## Finding the biaxial strain in the (0001) plane that gives AlCu2Ag2 (R3m) a chosen in-plane stress

Let me now determine at which biaxial strain in the (0001) plane the in-plane stress of AlCu2Ag2 (R3m) equals 1.6 GPa to within 0.3 GPa. I calculate it with PET-OMAD-S, running UPET. For this question I work with the settings -1.6, -0.8, +0.8 and +1.6 % only, because those are the ones at which a run can be done.

I begin at -1.6 %, which gives -3.2 GPa. Since the value is too low and more stretching needs more tensile stress, I shift to -0.8 %. The result there is -1.4 GPa. The linear estimate from the last two runs is about +0.53 %. The nearest setting I can use is +0.8 %, and there I obtain 1.6 GPa. That meets the target 1.6 GPa within the tolerance, and I stop.